The question here is at which biaxial strain in the (0001) plane the mean nearest-neighbour distance of ScGe2SbTe5 (P3m1) reaches 2.9081 Å, within 0.0020 Å. We'll answer it with LDA calculations in VASP. Keep in mind that the choices are -2, -1, 0, +1 and +2 %. We can't do a run at any other setting.

At −2 %, the result is 2.8678 Å.
So far the result is too low. The physics helps here: stretching a crystal usually moves its atoms apart. Following that, we pick −1 %, which comes out at 2.8777 Å.
The linear estimate from the last two runs puts the target at about +2.1 %. At +2 %, the nearest option, we get 2.9071 Å.
This is close enough to 2.9081 Å, within the tolerance, so the search is done after three runs.